The goal is to find, among 13 crystals that contain nickel, a crystal whose density is 8.91 g/cm³ to within 0.40 g/cm³. The density was computed with PBE in VASP 6.6.1, candidate by candidate. The mean atomic mass is already known for every candidate:

| candidate | structure | mean atomic mass (u) |
|---|---|---|
| MgNi2O4 | spinel | 29 |
| Fe5Ni3 | Cmmm | 57 |
| Al2NiPd | P2_1/m | 55 |
| Ni2SeS | P-4m2 | 57 |
| Al3CoNiRu | P4mm | 50 |
| NiMoSiGe | Pmm2 | 64 |
| Mn2NiSnO6 | R3 | 38 |
| Al2NiRu | P4/mmm | 53 |
| HfNiSi4 | R-3m | 58 |
| ZnCoNiSn | P4mm | 75 |
| CoNi3Pt4 | P4mm | 127 |
| CoNiSi2 | Pmn2_1 | 43 |
| NiIrW2 | Pmmm | 155 |

Among crystals that contain nickel, the earlier data show mean atomic mass and density mostly rising together: a higher mean atomic mass usually means a higher density. The choice of candidates follows that.

Starting with CoNi3Pt4, the calculated density is 15.65 g/cm³. Too high. Moving to a lower mean atomic mass, the next candidate is NiMoSiGe (64 u), which gives 7.78 g/cm³. Going by a straight line through the last two results, the target sits at roughly 73 u in mean atomic mass. Next is ZnCoNiSn (75 u), the closest match left, at 9.02 g/cm³. It's within the tolerance, so this is the one. Total: three runs.